Calculations with PBEsol in VASP 6.6.1 are used to find the biaxial strain in the (0001) plane that gives NaLiS2 (P3m1) a minimum direct gap of 1.190 eV, with a tolerance of 0.004 eV. Runs are available at 0, +0.5, +1 and +1.5 % and at no intermediate or further settings.

Starting at 0 %, the calculated value is 1.157 eV.

With the first run at the edge of the range giving too low a value, the search could only move in one direction. +0.5 % was therefore used next and gave 1.187 eV.

This is within the tolerance, so the search ends after two runs.